# Searching crystals of space group P-6m2 for a given minimum optical phonon frequency

One at a time, 8 crystals of space group P-6m2 are calculated with PBEsol in VASP 6.6.1 until one has a minimum optical phonon frequency of 44 cm⁻¹, within 3 cm⁻¹. Each candidate has a known bulk modulus from earlier calculations. They are as follows.

| candidate | bulk modulus (GPa) |
|---|---|
| HfTaAlC | 177.51 |
| Ca3Te2Se | 42.84 |
| Na6BiP | 21.71 |
| Sc5AlN6 | 174.19 |
| Na6BiAs | 20.78 |
| NiIrRu2 | 322.16 |
| MgCuSe2 | 63.09 |
| Zr2TaNbN4 | 304.30 |

In earlier results for crystals of space group P-6m2, the minimum optical phonon frequency was mostly higher where the bulk modulus was higher. This rule, limited to crystals of space group P-6m2, informs the selection.

1. Starting with Sc5AlN6, the result is 140 cm⁻¹.
2. Since the value is too high, Na6BiAs is chosen for its lower bulk modulus of 20.78 GPa. Its result is 44 cm⁻¹.

Having found the crystal that meets the target, the search stops after two runs.